Task: find the biaxial strain in the (001) plane that brings the band gap of Hg2SO4 (P2/c) to 1.64 eV. The result may deviate by 0.01 eV. We compute with LDA in CP2K. Before these calculations, the structures had been relaxed with r2SCAN+D3(BJ). The available settings are -1.2, 0, +1.2 and +2.4 %. No others can be used.

We start at 0 %. The result is 1.80 eV. The value lies above the target. The direction is not yet known. So we try -1.2 %, which gives 1.86 eV. Draw a straight line through the last two points. It meets the target near +3.2 %. At +2.4 %, the closest setting, we get 1.64 eV. This matches the target of 1.64 eV within the tolerance. The search ends after three runs.